Our task is to find the share of Ti replaced by Ta for which the density of BaTiO3 (cubic perovskite) comes to 8.542 g/cm³, allowing a deviation of 0.200 g/cm³. The calculations are done with PBEsol in the unnamed code. Only a fixed set of settings is available for the runs, namely 0, 33.3, 66.7 and 100 %.

A first run at 0 % returns 6.189 g/cm³. We started at the edge of the range of settings. That result was too low, which left only the settings on one side as candidates. Of these, 66.7 % came next, with a result of 8.091 g/cm³. We are closer but not there yet. Continuing in the same direction to 100 %, we find 9.022 g/cm³. The target of 8.542 g/cm³ falls between the results of the neighbouring settings 66.7 % and 100 %. Because neither result is within the tolerance and there is nothing in between to try, the search ends here. The closest result, 8.091 g/cm³, comes from 66.7 %. A straight-line estimate between the two gives about 83 %.